Matching a target defect formation energy within zinc vacancies

A crystal is sought among 9 zinc vacancies whose defect formation energy lies within 0.1 eV of 3.6 eV. The candidates are calculated in turn with PBEsol, run in SIESTA. For each candidate, the table lists the maximum shift of a host atom obtained in earlier calculations.

| candidate | crystal structure | defect | max. shift of a host atom (Å) |
|---|---|---|---|
| MgZnSe2 | R3m | Zn vacancy, cell of 27 atoms | 0.3 |
| MgZn2O3 | P3m1 | Zn vacancy (site 2 of 4), cell of 35 atoms | 0.2 |
| Zn5HgSe6 | Pm | Zn vacancy (site 1 of 5), cell of 23 atoms | 0.3 |
| Zn3P2S8 | P-4n2 | Zn vacancy (site 1 of 2), cell of 25 atoms | 0.7 |
| Zn3CdO4 | P3m1 | Zn vacancy (site 1 of 3), cell of 31 atoms | 0.2 |
| MgZnO2 | R-3m | Zn vacancy, −3% biaxial strain in the (0001) plane, cell of 27 atoms | 0.1 |
| ZnBeSe2 | P3m1 | Zn vacancy, cell of 35 atoms | 0.3 |
| Mg3Zn5Se4S4 | Pm | Zn vacancy (site 4 of 5), cell of 31 atoms | 0.1 |
| MgZn4O5 | R3m | Zn vacancy (site 2 of 4), cell of 29 atoms | 0.2 |

For zinc vacancies, earlier results suggest that a larger maximum shift of a host atom usually comes with a lower defect formation energy, so the choice follows that trend.

First, the Zn vacancy in MgZn2O3 is calculated, with a defect formation energy of 6.2 eV.

This is too high, so a crystal with a larger maximum shift of a host atom is taken next: the Zn vacancy in Zn3P2S8, with 0.7 Å. It gives 2.7 eV.

The value is too low. Moving to a smaller maximum shift of a host atom, we calculate the Zn vacancy in MgZnSe2, whose maximum shift of a host atom is 0.3 Å, and obtain 3.6 eV.

With a result this close to 3.6 eV, this crystal is the one looked for, and the search is complete.